Locating a chosen Young's modulus among crystals that contain scandium

Which of 12 crystals that contain scandium has a Young's modulus of 141 GPa, within 10 GPa? To find out, the Young's modulus is calculated with PET-OMat-S in UPET 0.3.1 for one candidate at a time. Values of the mean nearest-neighbour distance, known from earlier calculations, are available for all candidates and are gathered below.

```
candidate            structure  mean nearest-neighbour distance (Å)
Y3Sc3FeP2                 Amm2                                 2.76
Sc2Ni2SnTe                 R3m                                 2.62
Sc7GaN8                   C2/m                                 2.23
Sc2InBi3                 P-6m2                                 3.04
ScZn2                 I4_1/amd                                 2.75
Sc4InN5                   R-3m                                 2.27
Sc4InN5                 I4/mmm                                 2.24
YSc4InN6                  P4mm                                 2.23
Sc2Al2GaInN6                C2                                 2.10
ScTiO3        cubic perovskite                                 2.08
ScAl2GaN4                  I-4                                 1.94
ScTaFe4                 P6_3mc                                 2.55
```

Within crystals that contain scandium, earlier results show the Young's modulus mostly falling as the mean nearest-neighbour distance rises, so that a larger mean nearest-neighbour distance points to a lower Young's modulus. This guides the selection.

Calculated first, YSc4InN6 has a Young's modulus of 289 GPa.

With the last value too high, ScZn2 is taken next, as its mean nearest-neighbour distance (2.75 Å) is larger. The calculation yields 61 GPa.

Fitting a straight line to the last two results gives about 2.57 Å as the mean nearest-neighbour distance for the target. With 2.55 Å, ScTaFe4 is the nearest candidate left, and it comes out at 159 GPa.

A straight line through the last two results puts the target at a mean nearest-neighbour distance of about 2.59 Å. Of the crystals left, Sc2Ni2SnTe comes nearest, at 2.62 Å, and gives 146 GPa.

The calculation for Sc2Ni2SnTe gives 146 GPa, which meets the target. In all, four runs were needed.